Goal: find the isotropic strain at which Sn (diamond) has a volume per atom of 35.1 Å³, within 0.2 Å³. We use PBE calculations in the unnamed code. The data set covers -3, -2.5, -2, -1.5, -1, 0, +0.5, +1, +1.5, +2, +2.5 and +3 % and no other settings.

The first run, at +3 %, gives 40.3 Å³.

The last value was too high. It is known that a stretched lattice has more volume per atom. The next run therefore uses +2.5 %, and the result is 39.7 Å³.

Drawing a straight line through the last two results puts the target near -1.33 %. The closest setting we can use is -1.5 %. The result is 35.2 Å³.

This matches the target of 35.1 Å³ within the tolerance. The search stops after three runs.